Adjusting the ionisation energy of HfO2 (P4_2/nmc) by varying the thickness of a film with (100) faces

Target: an ionisation energy of 5.47 eV for HfO2 (P4_2/nmc), within 0.04 eV, reached by adjusting the thickness of a film with (100) faces. Method: PBE, in GPAW. All calculations start from structures that were relaxed earlier with PBEsol. We can perform runs at 5.3, 8.9, 12.4 and 16 Å, but at no other settings.

The first run, at 12.4 Å, gives 5.36 eV. A second run at 8.9 Å is needed, as the value is too low and one point alone cannot show which way to go. It yields 5.03 eV. The last step went the wrong way, so the next run is at 16 Å, on the other side. It gives 5.47 eV. With this the target of 5.47 eV is met within the tolerance, and the search is complete.